Among 12 crystals that contain gallium, we seek a crystal whose Debye temperature equals 595.02 K to within 20.00 K. Candidates are calculated one after the other with PET-OMAD-S, using UPET. The mean atomic mass of each candidate is already known and is listed in the following table.

| candidate | structure | mean atomic mass (u) |
|---|---|---|
| GaIn2Sb2P | I-4m2 | 96 |
| Ga3InN4 | I4/mmm | 48 |
| BaMgGa3 | I-4m2 | 74 |
| Ga6SbAs2P3 | C2 | 65 |
| GaInN2 | Cm | 53 |
| Sc3Al3Ga2N8 | Cmm2 | 29 |
| Ga3AlN4 | P3m1 | 37 |
| ScGa3 | Cu3Au type | 64 |
| Ga7Sb3As3P | P1 | 79 |
| Sc6GaN7 | R-3m | 31 |
| GaTlAsP | R3m | 95 |
| GaP | zinc blende | 50 |

Among crystals that contain gallium, a higher mean atomic mass has mostly gone with a lower Debye temperature in earlier results, and the choice is made accordingly. Starting with Ga7Sb3As3P, one obtains 289.35 K. Being below the target, the result points to a crystal with a lower mean atomic mass. For Ga3AlN4, with 37 u, the calculation gives 649.19 K. A straight line through the two latest results reaches the target at a mean atomic mass near 43 u. With 48 u, Ga3InN4 is the nearest remaining candidate and gives 604.04 K. This crystal is therefore the one sought, and the search ends.